For Ga2Te5 (I4/m), the strain along [100] under uniaxial stress is varied until the calculated density equals 5.58 g/cm³ within 0.01 g/cm³. All runs use r2SCAN in the unnamed plane-wave code. Calculations are available only at the settings 0, +0.75, +1.5 and +2.25 %.

The initial run is made at 0 % and gives 5.62 g/cm³. At this stage the value was too high. It is known that stretching a crystal usually lowers its density. The search therefore turned to +1.5 %, and the result was 5.54 g/cm³. A straight line through the last two runs reaches the target at about +0.75 %. The nearest available setting is +0.75 %, which gives 5.58 g/cm³. The result falls within the tolerance, which ends the search after three runs.